Density of ZrHf2N2 (R3m) as a function of pressure

Here the density of ZrHf2N2 (R3m) should come out at 11.420 g/cm³, within 0.020 g/cm³. The unknown is the pressure. We search for it with r2SCAN runs in VASP. Runs are only possible at 0, 2.5, 5 and 10 GPa.

We start at 10 GPa. The result is 11.762 g/cm³. The result so far is too high. Physics gives a guide here: pressure raises the density. Following it, we choose 2.5 GPa and obtain 11.406 g/cm³. This is within the tolerance, so the search ends.